This search asks which of 10 crystals of space group P-1 has a density of 1.6 g/cm³ to within 0.2 g/cm³. Candidates are calculated one by one with PBE, using VASP.

The mean atomic mass is already known for every candidate and is listed below.

| candidate | mean atomic mass (u) |
|---|---|
| Sn | 119 |
| Cd | 112 |
| TaAl2 | 78 |
| MoTe2 | 117 |
| Ca | 40 |
| Na2B5 | 14 |
| Hg3H2 | 121 |
| HfBe2Si2 | 51 |
| Rb | 85 |
| BiSbP2 | 98 |

The choice is guided by a trend seen in earlier results for crystals of space group P-1: a higher mean atomic mass mostly means a higher density.

We start with Na2B5, which gives 1.3 g/cm³. This is too low, so we go to a crystal with a higher mean atomic mass: Ca, whose mean atomic mass is 40 u. It gives 1.6 g/cm³. So this is the crystal that matches the target of 1.6 g/cm³, and the search ends.